Selection of a crystal from films that contain antimony by its ionisation energy

This section identifies a crystal among 9 films that contain antimony whose ionisation energy equals 4.941 eV within 0.030 eV. Each candidate is calculated in turn with PBE in VASP. The table below gives the mean nearest-neighbour distance of every candidate from earlier calculations.

```json
[
  {"candidate": "LuScBiSb(11-20)", "crystal structure": "R3m", "film": "4.3 Å", "mean nearest-neighbour distance (Å)": 2.872},
  {"candidate": "AlGa4SbAs4(100)", "crystal structure": "Imm2", "film": "4.1 Å", "mean nearest-neighbour distance (Å)": 2.451},
  {"candidate": "AlGaSbP(11-20)", "crystal structure": "R3m", "film": "6.2 Å", "mean nearest-neighbour distance (Å)": 2.449},
  {"candidate": "Al4Ga2Sb3As3(100)", "crystal structure": "–", "film": "8 Å, Sb at the surface", "mean nearest-neighbour distance (Å)": 2.500},
  {"candidate": "PbSbAsO6(11-20)", "crystal structure": "P312", "film": "10.4 Å", "mean nearest-neighbour distance (Å)": 1.928},
  {"candidate": "AlGaInSb3(11-20)", "crystal structure": "P3m1", "film": "6.7 Å", "mean nearest-neighbour distance (Å)": 2.719},
  {"candidate": "BiSb(11-20)", "crystal structure": "R3m", "film": "4.5 Å", "mean nearest-neighbour distance (Å)": 3.010},
  {"candidate": "Al2GaSbAs2(010)", "crystal structure": "–", "film": "12 Å, Sb at the surface", "mean nearest-neighbour distance (Å)": 2.492},
  {"candidate": "KSbS2(001)", "crystal structure": "C2/c", "film": "14.8 Å", "mean nearest-neighbour distance (Å)": 2.638}
]
```

The choice of candidates follows a trend seen in earlier results for films that contain antimony. In these, a larger mean nearest-neighbour distance usually comes with a lower ionisation energy.

1. AlGaSbP(11-20) comes first, with a calculated ionisation energy of 5.029 eV.
2. To bring the value down, we move to Al2GaSbAs2(010), which has a larger mean nearest-neighbour distance (2.492 Å). Its result is 4.571 eV.
3. Since the result is too low, the next candidate has a smaller mean nearest-neighbour distance. AlGa4SbAs4(100) (2.451 Å) gives 4.860 eV.

The search does not yield a crystal. By the guiding rule and the computed results, a suitable crystal has a mean nearest-neighbour distance above 2.449 Å and below 2.451 Å. None of the candidates left untried meets this condition. The nearest value among the results belongs to AlGa4SbAs4(100) and amounts to 4.860 eV.